This workflow searches for the biaxial strain in the (0001) plane that brings the mean nearest-neighbour distance of SrRu2O6 (P-31m) to 1.992 Å (tolerance 0.001 Å). Each run is an r2SCAN calculation in VASP. The permitted settings are fixed at -4.5, -3, -1.5 and 0 %, and no other values can be requested.

We start at 0 %, which gives 1.999 Å.

At this point the result is too high. It is known that stretching a crystal usually moves its atoms apart, so the search moves to -1.5 %, obtaining 1.992 Å.

This lies within the tolerance, so the search ends.